This section identifies which of 16 films that contain magnesium has a band gap of 2.69 eV, within 0.10 eV. We calculated candidates one by one with PBE in VASP.

We list below the mean nearest-neighbour distance of each candidate. The values come from earlier calculations.

| candidate | crystal structure | film | mean nearest-neighbour distance (Å) |
|---|---|---|---|
| MgSiN2(11-20) | P3m1 | 7.8 Å | 1.777 |
| MgBeO2(11-20) | P3m1 | 6.1 Å | 1.651 |
| Mg3Cd(10-10) | P6_3/mmc | 10.9 Å | 3.076 |
| MgF2(100) | rutile | 7.0 Å | 1.956 |
| Mg3ZnO4(010) | C2/m | 4.5 Å | 2.048 |
| Mg2ZnCuO4(001) | – | 9 Å, Cu at the surface | 2.117 |
| Mg2ZnTe2S(11-20) | P3m1 | 8.7 Å | 2.546 |
| CaLiMg2(110) | P4/mmm | 10.2 Å | 3.101 |
| Mg2TeSe(001) | – | 12 Å, Se at the surface | 2.721 |
| MgPtO2(11-20) | R-3m | 5.9 Å | 1.950 |
| MgZnO2(10-10) | R-3m | 3.5 Å | 1.991 |
| SrMg2(10-10) | P6_3/mmc | 16.8 Å | 3.331 |
| Mg3Cd2Pb(110) | – | 8 Å, Pb at the surface | 2.992 |
| Li3Mg2(010) | C2/m | 9.6 Å | 2.892 |
| MgSiO3(001) | C2/m | 16.7 Å | 1.707 |
| MgBe2Pb2S5(100) | C2/m | 6.4 Å | 2.300 |

The choice of candidates followed a trend from earlier results for films that contain magnesium. In these, the band gap mostly falls as the mean nearest-neighbour distance rises. We began with MgZnO2(10-10), which gives 1.39 eV. The result falls short of the target. MgBeO2(11-20), with its smaller mean nearest-neighbour distance of 1.651 Å, gives 3.49 eV. The linear estimate for the mean nearest-neighbour distance is 1.781 Å. Among those left, MgSiN2(11-20) is closest, at 1.777 Å. Its value is 1.66 eV. A linear estimate places the target near a mean nearest-neighbour distance of 1.706 Å. The closest remaining candidate is MgSiO3(001), with 1.707 Å, which gives 2.66 eV. Its value matches 2.69 eV within the tolerance, so this crystal is the one we looked for.